**Screening crystals of space group R3 that contain nitrogen by band gap**

Among 11 crystals of space group R3 that contain nitrogen, one with a band gap of 3.21 eV, within 0.20 eV, is wanted. The calculations are done with r2SCAN in GPAW, candidate by candidate. Note the two steps: the structures were relaxed with PBEsol, and the properties were calculated afterwards with a different method.

Before the search begins, the mean atomic mass is known for every candidate. The table lists these values.

| candidate | mean atomic mass (u) |
|---|---|
| Al5GaN6 | 24.06 |
| Y2AlN3 | 41.14 |
| Ga5InN6 | 45.62 |
| AlIn2N3 | 49.77 |
| AlGa2N3 | 34.74 |
| Al5InN6 | 27.81 |
| ScAl5N6 | 21.99 |
| AlAs2N3 | 36.47 |
| Pt4As7N | 109.90 |
| Si3Ge3N8 | 29.59 |
| Y4AlGaN6 | 44.70 |

The choice of candidate is guided by earlier results for crystals of space group R3 that contain nitrogen, in which a higher mean atomic mass mostly came with a smaller band gap. The first candidate is Al5InN6, with a band gap of 3.52 eV. Since the result is above the target, we look for a higher mean atomic mass. AlGa2N3, at 34.74 u, gives 3.24 eV. With a result this close to 3.21 eV, this crystal is the answer, found after two runs.